The question here is which of 13 selenium-doped crystals has a change in volume per atom of 6.06 %, to within 0.20 %. I calculated the change in volume per atom of the candidates one after another with r2SCAN, using GPAW 26.7.0.

Table 1 lists the distance to the site's neighbours of each candidate, taken from earlier calculations.

```
candidate   crystal structure                      defect  mean distance to neighbours (Å)
Li3P                 P6_3/mmc  Se-doped, cell of 24 atoms                             2.73
GaIn2Sb2As               P3m1  Se-doped, cell of 24 atoms                             2.72
In2PTe                   R-3m  Se-doped, cell of 28 atoms                             2.92
BaBrF                  P4/nmm  Se-doped, cell of 24 atoms                             3.41
AlAs              zinc blende  Se-doped, cell of 32 atoms                             2.57
B5As2P3                  Imm2  Se-doped, cell of 30 atoms                             2.12
NbWC2                   P-6m2  Se-doped, cell of 32 atoms                             2.51
BN                   wurtzite  Se-doped, cell of 36 atoms                             1.87
Al3AsP2                  P3m1  Se-doped, cell of 24 atoms                             2.53
B6P                      R-3m  Se-doped, cell of 28 atoms                             1.97
ZrOsP                   P-62m  Se-doped, cell of 27 atoms                             2.63
Si3N4                  P6_3/m  Se-doped, cell of 28 atoms                             1.96
ZrSO                   P4/nmm  Se-doped, cell of 24 atoms                             2.94
```

The choice of candidates was guided by earlier results for selenium-doped crystals, in which a larger distance to the site's neighbours was mostly accompanied by a smaller change in volume per atom.

I began with Se-doped BaBrF and found a change in volume per atom of 0.57 %. This is too low, so I turned to a crystal with a smaller distance to the site's neighbours: Se-doped B5As2P3, whose distance to the site's neighbours is 2.12 Å. It gave 1.26 %. The result lies below the target, which calls for a smaller distance to the site's neighbours. I took Se-doped BN, at 1.87 Å, and its calculation gave 6.16 %. This crystal is therefore the one I was looking for.